Finding the share of Zn replaced by Mg that gives ZnTe (zinc blende) a set volume per atom

The aim is to find the share of Zn replaced by Mg that gives ZnTe (zinc blende) a volume per atom of 29.17 Å³, to within 0.20 Å³. We run calculations with PBE+D3 in SIESTA to find it. Only the following settings are possible for the runs: 0, 25, 50, 75 and 100 %.

The first run is at 75 %. It gives 32.59 Å³. The result is too high. One run is not enough to show the direction. So we also run at 25 %, which gives 30.33 Å³.

We moved in the right direction but did not reach the target. So we continue to 0 %. The result is 29.28 Å³. This is within the tolerance of the target, so the search ends.